Runs with LDA in VASP 6.6.1 are used to find the share of S replaced by Se at which MnSnP2S6 (single layer) reaches a lattice parameter a of 6.222 Å. A deviation of up to 0.010 Å is accepted. The runs are limited to 0, 16.7, 66.7, 83.3 and 100 %.

A run at 0 % comes first. It gives 6.199 Å. The first run at an extreme setting gave a value that was too low. This leaves settings on one side only. We therefore try 16.7 %. The result is 6.263 Å. The target of 6.222 Å lies between the results for 0 % and 16.7 %. Neither result is within the tolerance. The closer one is 0 %, with 6.199 Å. A straight line between the two results reaches the target at about 6 %.